At what biaxial strain in the (110) plane does the strain normal to the plane of Co9S8 (Fm-3m) come to -0.608 %, within 0.100 %? This is settled by calculations with r2SCAN in VASP. Calculations are available only at -1.5, -0.75, +0.75 and +1.5 %.

Starting at -0.75 %, the result is 0.608 %. The result is too high, and because a crystal that is stretched in a plane usually gets thinner across it, the search moves to +1.5 %, where the value is -1.160 %. A linear estimate from the last two runs puts the target near +0.80 %. The closest setting available is +0.75 %, which gives -0.588 %. With -0.588 % at +0.75 %, the target is met after three runs.